**Screening elemental crystals for a target shear modulus**

Here is how I searched 12 elemental crystals for a shear modulus of 36 GPa, within 5 GPa. The runs used revPBE in GPAW, one candidate at a time.

Earlier calculations give the mean nearest-neighbour distance for each candidate:

\begin{tabular}{lrr}
\hline
candidate & structure & mean nearest-neighbour distance (Å) \\
\hline
Mo & bcc & 2.744 \\
Ta & bcc & 2.889 \\
W & bcc & 2.764 \\
Pt & fcc & 2.818 \\
Ge & diamond & 2.513 \\
Au & fcc & 2.970 \\
Cu & fcc & 2.596 \\
Ti & fcc & 2.926 \\
Sn & diamond & 2.897 \\
Si & diamond & 2.381 \\
Ir & fcc & 2.742 \\
Nb & bcc & 2.876 \\
\hline
\end{tabular}

Earlier results for elemental crystals show that those with a larger mean nearest-neighbour distance mostly have a lower shear modulus. I used that to pick the next candidate.

W came first, with a result of 148 GPa. Too high. Next was Ti, with a larger mean nearest-neighbour distance of 2.926 Å. The result was 37 GPa. That matches 36 GPa within the tolerance. This is the one. It took two runs.